The question is this. At which biaxial strain in the (001) plane does the strain normal to the plane of Cu2ZnSnSe4 (I-42m) reach 1.09 %, within 0.20 %? Calculations with PBEsol in GPAW will answer it. Calculations are available only at the following settings: -1.6, -0.8, +0.8 and +1.6 %.

A first calculation at +0.8 % yields -1.04 %.
The current value is too low. We recall that a crystal that is stretched in a plane usually gets thinner across it. This points to -1.6 % as the next setting, and the calculation gives 2.04 %.
On a linear estimate, the target lies at about -0.86 %. The nearest setting we can use is -0.8 %. There the value is 1.03 %.
This lies within the tolerance of the target, so the search ends.